Selecting from antimony-doped crystals that contain sulfur by substitution energy

Calculations with PBE+D3(BJ) in VASP 6.6.1, done for one candidate at a time, are used to find which of 10 antimony-doped crystals that contain sulfur has a substitution energy of 1.44 eV, within 0.10 eV. Known values of change in volume per atom, from earlier calculations, are collected in the table below for all candidates.

```
candidate  crystal structure                                                                defect  change in volume (%)
TiSn2Se5S                 Cm                                            Sb-doped, cell of 27 atoms                 0.392
TaNbSe2S2              P-6m2                                            Sb-doped, cell of 24 atoms                 3.329
Sn2SeS3                 P3m1                                            Sb-doped, cell of 36 atoms                -0.011
WMoTeS3                 P3m1                                            Sb-doped, cell of 36 atoms                 2.066
NbW2MoS8               P-6m2                                            Sb-doped, cell of 36 atoms                 2.523
NbWSeS3                 P3m1                                            Sb-doped, cell of 24 atoms                 3.902
SnS2               CdI2 type  Sb-doped, −2.4% biaxial strain in the (0001) plane, cell of 27 atoms                -0.039
NbMo3S8                 Pmm2                                            Sb-doped, cell of 24 atoms                 2.477
GaInSeS                  R3m                                            Sb-doped, cell of 28 atoms                 0.729
TiMoSe3S                P3m1                                            Sb-doped, cell of 24 atoms                 0.476
```

For antimony-doped crystals that contain sulfur, earlier results point to a trend: a larger change in volume per atom mostly comes with a higher substitution energy. The choice of candidates follows it.

1. The search begins with Sb-doped NbWSeS3, which gives 4.29 eV.
2. With the value above the target, Sb-doped GaInSeS is tried next for its smaller change in volume per atom of 0.729 %. The result is 1.71 eV.
3. The last two results, joined by a straight line, point to a change in volume per atom of about 0.397 %. Taking Sb-doped TiSn2Se5S (0.392 %), the closest remaining, gives 0.38 eV.
4. Linear estimate from the last two results: a change in volume per atom of about 0.661 %. Nearest among those left is Sb-doped TiMoSe3S with 0.476 %. Its result is 1.44 eV.

With this crystal found, the search is complete after four runs.